An effective hole mass target and a screen of crystals of three elements

The question is which of 11 crystals of three elements has an effective hole mass of 4.61 mₑ, within 0.20 mₑ. The effective hole mass is calculated with RPBE in SIESTA, one candidate at a time. Before these runs, all structures were relaxed with PBEsol. Here is the band gap for each candidate, taken from earlier calculations:

```
candidate	structure	band gap (eV)
In2AsP	Pm	0.37
SrSnO3	Pnma	1.98
Al5In2As7	I-4m2	1.39
KBrO4	I4_1/a	3.14
SiGeO4	I4_1md	2.99
SrHfO3	P6_3/mmc	3.79
SnSiO4	P2_1	2.54
CdSnO3	R-3	1.27
Ta2Zn2O7	Fd-3m	2.11
In5SbP4	I-4	0.65
SrTiO3	P6_3/mmc	1.86
```

Among crystals of three elements, a larger band gap mostly goes with a larger effective hole mass, at least in earlier results. That is a useful guide here. A first run on SrSnO3 yields 2.04 mₑ. Too low. Moving to a larger band gap, the next candidate is KBrO4 at 3.14 eV, giving 6.44 mₑ. From a linear estimate, the target should be near a band gap of 2.66 eV. Among the remaining crystals, SnSiO4 (2.54 eV) is closest and gives 4.67 mₑ. It falls within the tolerance, so the crystal has been found.